Which of 15 crystals of two elements has a volume per atom of 20.76 Å³, within 0.50 Å³? The volume per atom is calculated for one candidate at a time. The calculations use PET-OMat-S in UPET. The table below shows the known mean atomic mass of each candidate.

<table>
<tr><th>candidate</th><th>structure</th><th>mean atomic mass (u)</th></tr>
<tr><td>Sn3N4</td><td>Fd-3m</td><td>58.88</td></tr>
<tr><td>Zr2Ir</td><td>I4/mcm</td><td>124.89</td></tr>
<tr><td>TiBe</td><td>Imma</td><td>28.44</td></tr>
<tr><td>ZnCu2</td><td>I4/mmm</td><td>64.16</td></tr>
<tr><td>Sn3C</td><td>P3m1</td><td>92.04</td></tr>
<tr><td>YRh</td><td>CsCl type</td><td>95.91</td></tr>
<tr><td>NbAg4</td><td>I4/m</td><td>104.88</td></tr>
<tr><td>GaBi</td><td>zinc blende</td><td>139.35</td></tr>
<tr><td>Cd2Ge</td><td>antifluorite</td><td>99.15</td></tr>
<tr><td>Ta2Nb</td><td>P-3m1</td><td>151.60</td></tr>
<tr><td>Cu3Mo</td><td>P-6m2</td><td>71.65</td></tr>
<tr><td>CuPt</td><td>Amm2</td><td>129.31</td></tr>
<tr><td>Li3Bi</td><td>Fm-3m</td><td>57.45</td></tr>
<tr><td>CuAg</td><td>Pmmn</td><td>85.71</td></tr>
<tr><td>MoGe</td><td>P6/mmm</td><td>84.29</td></tr>
</table>

For crystals of two elements, earlier results link two properties. When the mean atomic mass is higher, the volume per atom is mostly larger. The search follows this trend.

The first candidate is GaBi. Its volume per atom comes out at 33.89 Å³.

That is too high. So the next crystal should have a lower mean atomic mass. The choice is Sn3N4, with a mean atomic mass of 58.88 u. It gives 13.63 Å³.

The last two results define a straight line. That line meets the target at a mean atomic mass near 87.20 u. So CuAg is next, at 85.71 u. It yields 14.97 Å³.

Too low. The next candidate needs a higher mean atomic mass. That is Zr2Ir, at 124.89 u. Its result is 20.48 Å³.

This crystal meets the target of 20.76 Å³. The search is complete.